Question: at which biaxial strain in the (0001) plane does the density of NaLiBrCl (R3m) reach 2.73 g/cm³, within 0.01 g/cm³? Calculations with PBE+D3 in CP2K are used to answer it. Only the settings -1.5, 0, +1.5 and +3 % are accessible to the calculations.

The first run, at 0 %, gives 2.83 g/cm³. With the result too high, the search turns to the side indicated by physics: stretching a crystal usually lowers its density. Accordingly, +1.5 % is run next and returns 2.77 g/cm³. Fitting a straight line to the last two results puts the target near +2.5 %. The run is made at +3 %, the nearest available setting, and gives 2.72 g/cm³. With this result inside the tolerance of the target, the search is complete.